The aim is the share of Se replaced by S giving Zn4TeSe3 (Amm2) a bulk modulus of 88.1 GPa, within 0.7 GPa, found by Stillinger-Weber calculations in LAMMPS 22 Jul 2025. The computed data cover only the settings 0, 33.3, 66.7 and 100 %.

Initially, at 33.3 %, the value is 79.1 GPa.
The result falls short of the target, and a single run fixes no direction, so a trial at 66.7 % is made, giving 85.6 GPa.
A further step, to 100 %, yields 88.5 GPa.
The target of 88.1 GPa is thus met within the tolerance.
Interpolation between the runs places the exact value of 88.1 GPa at about 95.4 %.